Calculations with r2SCAN in VASP 6.6.1 are used to find a biaxial strain in the (001) plane for ZrTaNb2Si8 (C222). At that setting, the density should equal 5.96 g/cm³ within 0.02 g/cm³. The choice of setting is limited. A run can be made at 0, +1.2, +2.4 and +3.6 % only.

The search starts at +2.4 %, which gives 6.07 g/cm³.

So far the result is too high. It is known that stretching a crystal usually lowers its density. The search therefore moves to +3.6 %. The value there is 5.96 g/cm³.

This lies within the tolerance of the target, so the search ends.